The question here is the biaxial strain in the (0001) plane at which the band gap of Al2GaInO6 (R3) comes to 5.009 eV, within 0.020 eV. It is answered by calculations with HSE06@PBE in GPAW. The structures entering these calculations are those obtained earlier by relaxation with PBEsol. Calculations can be done at -3.6, -2.4, -1.2 and 0 % and at no other setting.

Starting at 0 %, the result is 4.762 eV. A value that is too low at the outermost setting leaves a single direction open. The search therefore continues with -2.4 % and obtains 5.022 eV. With this value the target of 5.009 eV is met, and no further run is needed.